Target: an in-plane stress of 9.98 GPa for HfTiVN3 (I4mm), within 1.00 GPa. Setting varied: biaxial strain in the (001) plane. Method: MACE-MPA-0 in MACE. The data set covers -2.4, -1.2, +1.2 and +2.4 % and no other settings.

Run 1 is at −1.2 %. The result is −6.95 GPa. Because more stretching needs more tensile stress, a value that is too low calls for a move to +2.4 %. The run with +2.4 % gives 10.57 GPa. The result is within the tolerance, so no further run is needed. For exactly 9.98 GPa, interpolation between the runs gives about +2.28 %.